# Target elastic constant C44 in crystals of space group R3m

The target is an elastic constant C44 of 144.1 GPa, within 7.0 GPa. The candidates are 10 crystals of space group R3m. They are calculated one after the other with PET-OMat-S in UPET 0.3.1.

Earlier calculations give the mean nearest-neighbour distance for each candidate. The values are listed below.

```
candidate   mean nearest-neighbour distance (Å)
HfTiNb2C4                                  2.24
Al2In3Sb4N                                 2.59
ScAlAs2                                    2.53
CuSnTeSe                                   2.78
HfWCN                                      2.21
Ga5Sb4P                                    2.59
NiAgAsCl                                   2.45
In2Ni3PBr                                  2.35
HfVN2                                      2.00
Nb4CrCN4                                   2.17
```

Earlier results for crystals of space group R3m show that a larger mean nearest-neighbour distance mostly goes with a lower elastic constant C44. This guides the choice among these candidates.

First comes Al2In3Sb4N. The calculated elastic constant C44 is 18.8 GPa.

Below target. We move to a smaller mean nearest-neighbour distance and calculate Nb4CrCN4, at 2.17 Å. This gives 142.5 GPa.

Its result meets the target of 144.1 GPa. This crystal is the answer.